I looked for the strain along [11-20] under uniaxial stress at which NbWTe2S2 (P3m1) has a transverse strain of -0.564 %, allowing 0.060 % either way, using PBE+D3(BJ) in GPAW. Only the settings -3, -1.5, +1.5 and +3 % can be run, and no values in between.

A first run at -1.5 % gave a value of 0.274 %. With the result too high, I relied on the fact that a crystal that is stretched in one direction usually shrinks across it. That points towards +3 %, which gave -0.594 %.

With this result the target is met within the tolerance, after two runs. Interpolating between the runs, exactly -0.564 % would be reached at about +2.84 %.